Which pressure gives K2S (antifluorite) an isotopically pure lattice thermal conductivity at 300 K of 6.1 W/(m K)? A result within 0.2 W/(m K) counts as a hit. Runs are made with PET-MAD-S 1.6 in UPET 0.3.1. The calculations can be done only at 0, 1.5, 3 and 6 GPa.

A first run at 0 GPa gives 4.0 W/(m K). The first run sits at one end of the available settings. Its value is too low. Settings on one side remain to be tried. Next comes 3 GPa, with a result of 7.7 W/(m K). The last two runs give a linear estimate of about 1.7 GPa. The nearest available setting is 1.5 GPa. There we get 6.1 W/(m K). The tolerance is met. The search took three runs in total.